Effect of biaxial strain in the (110) plane on the band gap of Zr2SiGeO8 (I-4)

The biaxial strain in the (110) plane at which Zr2SiGeO8 (I-4) attains a band gap of 3.781 eV, within 0.010 eV, is sought through calculations with PBEsol in SIESTA 5.4.2. The computed data cover only the settings -1.5, 0, +1.5 and +3 %.

At 0 % the result is 3.904 eV. As the value is too high and the trend unknown, a second run at +1.5 % yields 3.778 eV.

The target of 3.781 eV is thus met within the tolerance. The exact target of 3.781 eV corresponds, by interpolation, to about +1.46 %.